This section concerns the strain along [0001] under uniaxial stress needed for the density of AlGaIn2N4 (P3m1) to reach 6.001 g/cm³, within a tolerance of 0.007 g/cm³. I ran PBEsol calculations in VASP 6.6.1 at successive settings. Calculations can be carried out only at the following settings: -2.4, -1.2, 0, +1.2 and +2.4 %.

The first run, at 0 %, gave 6.032 g/cm³. The value obtained so far was too high. Since stretching a crystal usually lowers its density, I chose +2.4 % as the next setting, which gave 5.959 g/cm³. A straight line through the last two runs reaches the target at about +1.0 %. The nearest available setting is +1.2 %, which gave 5.997 g/cm³. This is close enough to 6.001 g/cm³ to fall within the tolerance, so no further runs were needed.

The runs discussed so far are summarised below, in the order in which I made them.

| strain (%) | density (g/cm³) |
|---|---|
| 0 | 6.032 |
| 2.4 | 5.959 |
| 1.2 | 5.997 |